Finding the thickness of a film with (11-20) faces at which Cd2Hg2Te3Se (P3m1) attains a target minimum direct gap

Calculations with VASP at the PBEsol level were used to find the thickness of a film with (11-20) faces for which the minimum direct gap of Cd2Hg2Te3Se (P3m1) lies within 0.05 eV of 1.82 eV. I could run the calculations only at the following settings: 4.5, 6.8, 9.1 and 11.3 Å.

A first run at 11.3 Å resulted in 0.82 eV. Since the first result, taken at the outermost setting, was too low, only one direction was left to explore. The next run used 6.8 Å and returned 1.33 eV. Since the value moved toward the target but fell short, I went further, to 4.5 Å, and obtained 1.79 eV. The result meets the target of 1.82 eV within the tolerance, which ended the search after three runs.